Search among 11 oxygen-doped crystals for one with a change in volume per atom of 1.335 %, with a tolerance of 0.030 %. The change in volume per atom of each candidate is calculated in turn, with PBE in the unnamed code. Distances to the site's neighbours for each candidate, from earlier calculations:

| candidate | crystal structure | defect | mean distance to neighbours (Å) |
|---|---|---|---|
| Ti5C2N3 | C2/m | O-doped, cell of 30 atoms | 2.2111 |
| Ta3AlC2 | P6_3/mmc | O-doped, cell of 48 atoms | 2.2866 |
| Ga2In2AsPN2 | Pm | O-doped, cell of 24 atoms | 1.9895 |
| Hf5C3N2 | R-3m | O-doped, cell of 30 atoms | 2.3939 |
| YSc4InN6 | C2 | O-doped, cell of 36 atoms | 2.3632 |
| Nb2CN | Imm2 | O-doped, cell of 32 atoms | 2.2828 |
| CrN | I4/mmm | O-doped, cell of 32 atoms | 2.1370 |
| LiF | rock salt | O-doped, cell of 54 atoms | 2.0551 |
| HfWN2 | P-6m2 | O-doped, cell of 36 atoms | 2.2827 |
| Hf3Ti2N5 | C2/m | O-doped, cell of 30 atoms | 2.3080 |
| Zr2Hf2NbN5 | R3m | O-doped, cell of 40 atoms | 2.3728 |

Guiding the choice: in earlier results for oxygen-doped crystals, those with a larger distance to the site's neighbours mostly had a smaller change in volume per atom.

A first calculation on O-doped Nb2CN returns 0.080 %. Below target, so the next pick is O-doped Ga2In2AsPN2, whose distance to the site's neighbours, 1.9895 Å, is smaller. Result: 1.323 %. That matches the target within tolerance, and the search ends with this crystal.